We want to find the biaxial strain in the (0001) plane at which AlGa3Cu4O8 (P-3m1) has an in-plane stress of −3.62 GPa, allowing a tolerance of 0.70 GPa. The calculations use PBE in VASP 6.6.1. We were able to run the calculations at -2.4, -1.2, +1.2 and +2.4 %, and at no other settings.

A first calculation at −2.4 % gives a value of −7.42 GPa. With the value too low, the choice of the next setting follows from the fact that more stretching needs more tensile stress. Accordingly, +1.2 % is tried next, and it yields 3.13 GPa. Drawing a straight line through the two most recent points gives roughly −1.1 % for the target. The closest setting we can use is −1.2 %, and it yields −3.55 GPa. This lies within the tolerance, which completes the search.